Searching among crystals with the half-Heusler structure for a given lattice parameter a

The task is to find, among 14 crystals with the half-Heusler structure, a crystal whose lattice parameter a is 6.68 Å within 0.04 Å. Each candidate is calculated in turn with PET-OMat-S, using UPET 0.3.1. The known mean atomic masses of the candidates are these.

| candidate | mean atomic mass (u) |
|---|---|
| GaCuSi | 53.8 |
| CrNiSb | 77.5 |
| CdAuSb | 143.7 |
| VFeBi | 105.3 |
| ZrCoAs | 75.0 |
| GaAuSi | 98.3 |
| HfPtSi | 133.9 |
| MgInSb | 87.0 |
| AlGaCu | 53.4 |
| CdCuSb | 99.2 |
| SrCuSb | 91.0 |
| VPtSi | 91.4 |
| HfPdSn | 134.5 |
| GaAgSi | 68.6 |

For crystals with the half-Heusler structure, earlier results indicate that the lattice parameter a is mostly larger where the mean atomic mass is higher. We let this steer the search.

The first candidate is HfPtSi, whose lattice parameter a comes out at 6.09 Å. To bring the value up, we move to CdAuSb, whose mean atomic mass of 143.7 u is higher. Its result is 6.70 Å. That matches the target of 6.68 Å, so this crystal is the one sought.